Calculations with PBEsol, performed in VASP, are used to locate the biaxial strain in the (0001) plane at which LaY3O6 (R3) has a mean nearest-neighbour distance of 2.232 Å, within 0.001 Å. Within this study, a crystal can be computed at -1.5, -1, -0.5 and 0 % only.

An initial run is made at 0 %, and it gives 2.238 Å. It is well established that stretching a crystal usually moves its atoms apart. As the current result was too high, the setting −1 % was the sensible next choice, and it returned 2.226 Å. Drawing a straight line through the last two points places the target near −0.50 %. The run is made at −0.5 %, the nearest possible setting, and returns 2.232 Å. The result falls within the tolerance, which concludes the search.